Thickness of a film with (110) faces as a means of setting the ionisation energy of BP (zinc blende)

The aim is to find, by calculation with PBE in GPAW, the thickness of a film with (110) faces for which the ionisation energy of BP (zinc blende) equals 5.584 eV within 0.010 eV. Calculations are available at 6.4, 8, 9.6 and 11.3 Å and at no other settings.

The first run, at 6.4 Å, gives 5.774 eV.

The first run was placed at one end of the range of settings, and its result came out too high. Only settings on one side are left to try, so the search moves to 9.6 Å, which gives 5.586 eV. Here the result agrees with the target of 5.584 eV to within the tolerance, and the search closes after two runs.